# Selecting a crystal by density from crystals of three elements

Which of 16 crystals of three elements comes to a density of 5.4 g/cm³, within 0.3 g/cm³? Calculations with PBEsol in the unnamed code, made one candidate at a time, answer this.

The search draws on the known mean atomic mass of each candidate, given in this table.

| candidate | mean atomic mass (u) |
|---|---|
| NaNbO3 (R3c) | 32.78 |
| TaNbAl2 (Heusler) | 81.95 |
| InAlN2 (I-42d) | 42.45 |
| NbW2Si6 (C222) | 69.90 |
| HfTiGe (R3m) | 99.66 |
| HfCo4Ge6 (I-42m) | 77.27 |
| TiNb2Ru3 (P4/mmm) | 89.48 |
| HfSi3O8 (P3m1) | 32.56 |
| GaFe6Sn (P-6m2) | 65.44 |
| Al7As6P (R3) | 47.81 |
| Zr3NbN4 (Pm-3m) | 52.83 |
| MnNi2Hg (Heusler) | 93.23 |
| HfTiS4 (P2_1/m) | 59.10 |
| ZnCd5Te6 (P3m1) | 116.09 |
| Ag2CO3 (P2_1/m) | 45.96 |
| CuAgSn (R-3m) | 96.71 |

In earlier results for crystals of three elements, those with a higher mean atomic mass mostly had a higher density. I relied on this when choosing the next candidate.

A first calculation for GaFe6Sn gave 8.8 g/cm³. To bring the value down, I chose NaNbO3, whose mean atomic mass is lower at 32.78 u. Its result was 4.6 g/cm³. From the last two results, a linear estimate pointed to a mean atomic mass of about 39.00 u. Among the remaining candidates, InAlN2 was closest, with 42.45 u, and its result was 5.5 g/cm³. Its value matches the target of 5.4 g/cm³ within the tolerance, so this is the crystal I was looking for.